The target is an electron affinity of 3.81 eV (within 0.01 eV) for In2CS (R3m). Calculations with PBE0 in the unnamed plane-wave code locate the required thickness of a film with (11-20) faces. Geometry relaxation had been carried out with PBE before these calculations. The accessible settings are limited to 5.8, 7.7, 9.6 and 11.5 Å.

A first calculation at 7.7 Å returns 3.84 eV. The value exceeds the target. Since a single run gives no direction, we try 11.5 Å next, obtaining 3.93 eV. The wrong direction was taken last time. A run at 5.8 Å returns 3.81 eV. Since this matches the target of 3.81 eV within the tolerance, no further runs are needed.